We look for the strain along [110] under uniaxial stress at which Ta2ZnO6 (P4_2/mnm) has a volume per atom of 11.670 Å³, within 0.009 Å³, and run PBE calculations in VASP 6.6.1 to find it. A run is possible at -2.4, -1.6, -0.8 and 0 %, and at no setting in between or beyond.

A first run at 0 % returns 11.853 Å³. So far the result is too high. Because stretching a crystal usually gives it more volume, the next run uses -0.8 % and obtains 11.791 Å³. The last two runs, joined by a straight line, point to about -2.36 %. The closest available setting, -2.4 %, gives 11.672 Å³. The result is close enough to the target, and no further run is needed.